Finding the strain along [001] under uniaxial stress that gives LiCl (rock salt) a chosen uniaxial stress

The uniaxial stress of LiCl (rock salt) is to reach 0.29 GPa within 0.06 GPa. The strain along [001] under uniaxial stress needed is found by calculations with PBE in CP2K 2026.2. Only the settings -1.6, -0.8, +0.8 and +1.6 % are available for runs.

The first run, at +1.6 %, gives 0.58 GPa. The value so far is too high. Since more stretching needs more tensile stress, the next setting is +0.8 %, which gives 0.31 GPa. That matches 0.29 GPa within tolerance, and the search stops here, after two runs.